## Density of states near the Fermi level across a set of crystals that contain yttrium

This section looks for a density of states near the Fermi level of 0.80 states/eV per atom, to within 0.03 states/eV per atom, among 14 crystals that contain yttrium. The density of states near the Fermi level of each candidate is computed separately with optB88-vdW in SIESTA.

Earlier calculations give the volume per atom for every candidate, as shown in the following table.

```json
[
  {"candidate": "YCI", "structure": "C2/m", "volume per atom (Å³)": 24.706},
  {"candidate": "Y2CoAg", "structure": "P4/mmm", "volume per atom (Å³)": 20.902},
  {"candidate": "Y2Mg3Cd5", "structure": "Amm2", "volume per atom (Å³)": 24.004},
  {"candidate": "YFe2ReSi2", "structure": "Cmmm", "volume per atom (Å³)": 15.067},
  {"candidate": "YSe", "structure": "rock salt", "volume per atom (Å³)": 24.123},
  {"candidate": "YRh2ReSi2", "structure": "Cmmm", "volume per atom (Å³)": 16.602},
  {"candidate": "LiYZn4Ge4", "structure": "P4mm", "volume per atom (Å³)": 19.285},
  {"candidate": "YS", "structure": "rock salt", "volume per atom (Å³)": 21.171},
  {"candidate": "Y2Mg3Ag5", "structure": "Amm2", "volume per atom (Å³)": 22.083},
  {"candidate": "YScIr4", "structure": "F-43m", "volume per atom (Å³)": 17.528},
  {"candidate": "YSb", "structure": "rock salt", "volume per atom (Å³)": 29.730},
  {"candidate": "YRu2ReSi2", "structure": "Cmmm", "volume per atom (Å³)": 16.556},
  {"candidate": "YAs", "structure": "rock salt", "volume per atom (Å³)": 24.672},
  {"candidate": "Y2Mg3Zn5", "structure": "Amm2", "volume per atom (Å³)": 20.071}
]
```

Among crystals that contain yttrium, a larger volume per atom has mostly gone with a lower density of states near the Fermi level in earlier results, and the search uses this as a guide.

The search begins with YAs. Its density of states near the Fermi level is 0.10 states/eV per atom.

This is too low, so a crystal with a smaller volume per atom is next: YFe2ReSi2, with a volume per atom of 15.067 Å³. It gives 0.88 states/eV per atom.

A straight line through the last two results puts the target at a volume per atom of about 16.052 Å³. Of the remaining candidates, YRu2ReSi2 comes nearest (16.556 Å³) and gives 0.83 states/eV per atom.

At 0.83 states/eV per atom, the result for YRu2ReSi2 satisfies the target of 0.80 states/eV per atom. In total, three runs were made.